Selecting a crystal with a prescribed band gap from crystals of space group C2/m that contain sulfur

Which of 8 crystals of space group C2/m that contain sulfur has a band gap of 2.3 eV, within 0.1 eV? The band gap is calculated with PBE0@PBE in GPAW for one candidate at a time. The geometries had been optimized with PBE+D3(BJ) prior to the calculations reported here.

For all candidates, the mean atomic mass is already available, as listed below.

| candidate | mean atomic mass (u) |
|---|---|
| MgCdS10 | 38.1 |
| MgHgS10 | 45.5 |
| ZrHfS4 | 66.3 |
| SnSeS | 76.6 |
| MgZnS10 | 34.2 |
| WMoS4 | 68.0 |
| Sn3Se4S2 | 81.8 |
| In2SeS | 85.2 |

Within crystals of space group C2/m that contain sulfur, earlier results link a higher mean atomic mass to a smaller value of band gap in most cases. The candidates are chosen accordingly. The first candidate is MgZnS10, with a band gap of 2.6 eV. The result lies above the target. The search therefore moves to MgHgS10, whose mean atomic mass is higher at 45.5 u, and obtains 1.5 eV. A straight line through the previous two results reaches the target at a mean atomic mass of about 37.3 u. Calculating MgCdS10, the closest remaining candidate at 38.1 u, gives 2.2 eV. This is the crystal that was looked for, and the search ends.